LaBO3 (Pnma): choice of pressure for a target minimum direct gap

At what pressure does the minimum direct gap of LaBO3 (Pnma) reach 4.987 eV, within 0.010 eV? Calculations with PBEsol in the unnamed plane-wave code answer this. Only 0, 1.5, 3 and 6 GPa can be used as settings.

Starting at 0 GPa gives a value of 4.766 eV.
An extreme setting was tried first. The value it gave was too low. Only one direction is left open. With 3 GPa, the value is 4.897 eV.
The last two points, joined by a straight line, meet the target at about 5.1 GPa. The closest setting on offer is 6 GPa. There the value is 4.989 eV.
This is within the tolerance of the target. The search ends.